## Finding the strain along [010] under uniaxial stress that gives BaTiO3 (Amm2) the wanted density

For BaTiO3 (Amm2), I searched for the strain along [010] under uniaxial stress that gives a density of 5.94 g/cm³, within 0.01 g/cm³. The runs used PBEsol in Quantum ESPRESSO. Any run would have to use one of -1.5, 0, +1.5 and +3 %.

I started at 0 %. That gives 6.06 g/cm³. Right now the value is too high. Since stretching a crystal usually lowers its density, I moved to +3 %. The value there is 5.92 g/cm³.

Since the target falls between 0 % and +3 %, I tried +1.5 %. That gives 5.99 g/cm³. The search ends without a match. The results for +1.5 % and +3 % bracket 5.94 g/cm³, and there is no setting between these two. Still, neither is close enough. I would report +3 %, which gives 5.92 g/cm³ and is the closer of the two. A linear estimate puts the crossing at about +2.6 %.